We look among 14 films with (11-20) faces for one with an electron affinity of 4.612 eV, within 0.050 eV. The electron affinity is calculated with LDA in GPAW 26.7.0, one candidate after another. The crystal structures used here had been relaxed beforehand with PBEsol. The table below lists the band gap of each candidate, as known from earlier calculations.

| candidate | crystal structure | film | band gap (eV) |
|---|---|---|---|
| LiInO2(11-20) | R-3m | 4.8 Å | 1.14 |
| GaAlSb2(11-20) | R3m | 8.7 Å | 0.65 |
| GaInP2(11-20) | R3m | 4.0 Å | 0.56 |
| B4PN3(11-20) | P3m1 | 6.7 Å | 0.84 |
| In3SbP2(11-20) | P3m1 | 6.5 Å | 0.44 |
| GaInAsN(11-20) | P3m1 | 3.8 Å | 1.90 |
| Mg2PCl(11-20) | P-6m2 | 11.2 Å | 1.34 |
| Ga2AsN(11-20) | P3m1 | 3.6 Å | 1.99 |
| GeSn(11-20) | P3m1 | 6.5 Å, H-capped | 0.80 |
| Ga3SbAsP(11-20) | P3m1 | 4.1 Å | 1.37 |
| MgZnSe2(11-20) | P3m1 | 10.2 Å | 2.16 |
| AlBN2(11-20) | – | 9 Å, Al at the surface | 2.72 |
| MgZn3Se2S2(11-20) | P3m1 | 9.8 Å | 2.13 |
| In2CS(11-20) | R3m | 7.6 Å | 0.54 |

Earlier results for films with (11-20) faces show that those with a larger band gap mostly have a smaller electron affinity. We use this to guide the choice among the candidates. Our first calculation is for Mg2PCl(11-20), and the result is 3.785 eV. This is too low, so the next candidate should have a smaller band gap. We take In2CS(11-20), with a band gap of 0.54 eV, and obtain 4.599 eV. With this value inside the tolerance, the search is complete after two runs, and this crystal is the one sought.